The task is to find, among 8 crystals of space group P6_3/mmc, one whose elastic constant C33 is 482 GPa to within 20 GPa. Each candidate is calculated separately with PET-MAD-S 1.6+D3(BJ) in UPET. Earlier calculations give the volume per atom of each candidate, as listed in the table below.

| candidate | volume per atom (Å³) |
|---|---|
| KHgSb | 33.0 |
| NaHgSb | 28.6 |
| WSe2 | 20.8 |
| WS2 | 18.0 |
| WO2 | 11.8 |
| ZnMoN2 | 9.6 |
| CsHgSb | 39.7 |
| CaMoN2 | 11.1 |

Among crystals of space group P6_3/mmc, a larger volume per atom mostly goes with a lower elastic constant C33, according to earlier results. We use this to choose the next candidate.

First, CsHgSb is calculated. The result is 30 GPa. To bring the value up, we pick a crystal whose volume per atom is smaller: WS2, at 18.0 Å³. The result is 70 GPa. The result is below the target. We therefore turn to a crystal with a smaller volume per atom, namely ZnMoN2 (9.6 Å³), and obtain 505 GPa. From a straight line through the two latest results, we expect the target near a volume per atom of 10.0 Å³. The nearest remaining candidate is CaMoN2, with 11.1 Å³, which gives 483 GPa. The search is therefore complete after four runs, and this crystal is the answer.